Tuning the electron affinity of ZrSe2 (CdI2 type) by number of layers

This study addressed the number of layers required for an electron affinity of 5.140 eV in ZrSe2 (CdI2 type), within 0.008 eV. The electron affinity was calculated with PBE+D3(BJ) using GPAW. Only the settings 1, 2, 3 and 5 layers were available for the calculations.

A first calculation was performed at 5 layers and yielded 5.303 eV. With the first result too high at an end of the available range, all remaining candidates lay on a single side. 2 layers was tried next and gave 5.225 eV. Continuing in the same direction beyond the last setting, a run at 1 layer gave 5.144 eV. This value fell within the tolerance, so the search was concluded after three runs.